Matching a desired maximum zone-centre phonon frequency without LO shift across crystals of space group P-42_1m

We seek, among 12 crystals of space group P-42_1m, a crystal whose maximum zone-centre phonon frequency without LO shift equals 790.70 cm⁻¹ to within 30.00 cm⁻¹, calculating the maximum zone-centre phonon frequency without LO shift of each candidate in turn with VASP 6.6.1 using PBEsol.

The table below gives the mean atomic mass of each candidate, which is known beforehand.

| candidate | mean atomic mass (u) |
|---|---|
| SiGeO4 | 27.45 |
| HfSnO4 | 60.20 |
| TiSiO4 | 23.32 |
| YAgTe2 | 112.99 |
| BeS3 | 26.30 |
| MgTe3 | 101.78 |
| VAlO4 | 23.65 |
| BaS3 | 58.38 |
| HfSiO4 | 45.10 |
| MgTaNbO6 | 43.79 |
| HfGeO4 | 52.52 |
| MgAs2O6 | 30.02 |

Earlier results for crystals of space group P-42_1m show that those with a higher mean atomic mass mostly have a lower maximum zone-centre phonon frequency without LO shift, and this trend guided the choice of candidates.

1. TiSiO4 is taken as the first candidate and yields 857.89 cm⁻¹.
2. As the result exceeds the target, the search turns to a crystal with a higher mean atomic mass, namely SiGeO4 (27.45 u), and obtains 873.06 cm⁻¹.
3. With SiGeO4 the search moves away from the target, which indicates that the mean atomic mass alone does not decide the outcome. Because the last value is too high, MgTaNbO6 is chosen next for its higher mean atomic mass of 43.79 u, yielding 870.23 cm⁻¹.
4. Because the last value is too high, HfGeO4 is chosen next for its higher mean atomic mass of 52.52 u, yielding 811.94 cm⁻¹.

The crystal thus satisfies the requirement, and the search concluded after four runs.